The task is to find the thickness of a film with (10-10) faces at which the electron affinity of CdSe (wurtzite) reaches 4.40 eV, within 0.04 eV. LDA calculations in PySCF 2.15.1 provide the answer. The setup permits calculations at 3.7, 7.4, 11.1 and 14.8 Å and at no other settings.

We start at 14.8 Å and obtain 4.73 eV. The search opens at the extreme end of the range, and the result there is too high. That leaves settings on one side only. We run 11.1 Å next and obtain 4.60 eV. We need to go further in the same direction and run 7.4 Å, which returns 4.42 eV. The result lies within the tolerance, which ends the search after three runs.